**Finding the biaxial strain in the (11-20) plane that gives ZnSiN2 (R-3m) a chosen minimum direct gap**

The task is to find the biaxial strain in the (11-20) plane at which ZnSiN2 (R-3m) has a minimum direct gap of 4.086 eV, to within 0.020 eV. The calculations use mBJ in VASP 6.6.1. Before these calculations, the structures were relaxed with a different method, PBEsol. Only the following settings are available for runs: -2, -1, 0, +1 and +2 %.

The run at +2 % comes first and gives 3.871 eV. An initial calculation at the limit of the range gave a value below the target. Only settings in one direction are therefore left, and +1 % follows with 3.981 eV. A straight line through the last two runs reaches the target at about 0.0 %. The nearest available setting is 0 %, which gives 4.078 eV. That is within the tolerance, and the search is complete.

The table below lists every run described above, in the order in which it was carried out.

```
strain (%)  minimum direct gap (eV)
2                             3.871
1                             3.981
0                             4.078
```